### Searching crystals of space group P-3m1 for a chosen Young's modulus

The task: find, among 12 crystals of space group P-3m1, a crystal whose Young's modulus equals 193.8 GPa to within 6.0 GPa. WC calculations in SIESTA 5.4.2 handle one candidate at a time. Earlier calculations give the formation energy of each candidate, as the following table lists.

| candidate | formation energy (eV/atom) |
|---|---|
| CsLi3S2 | −1.069 |
| Pb3Te2S | −0.466 |
| Mg3SO2 | −2.202 |
| KTiS2 | −1.573 |
| Mg3SeO2 | −2.024 |
| Cd2PbSe2S | −0.570 |
| YIn2N3 | −0.713 |
| CuPtSn2 | −0.273 |
| CdPb2Te3 | −0.345 |
| Al2InF9 | −3.173 |
| ScInCu2O4 | −1.854 |
| GeSn | 0.119 |

Among crystals of space group P-3m1, a higher formation energy mostly goes with a lower Young's modulus, according to earlier results. This guides our choice of candidates. A first calculation for Pb3Te2S yields 72.0 GPa. The value lies below the target, so the next candidate has a lower formation energy: Mg3SO2 at −2.202 eV/atom, giving 192.3 GPa. That matches the target 193.8 GPa within the tolerance, and the search stops at this crystal after two runs.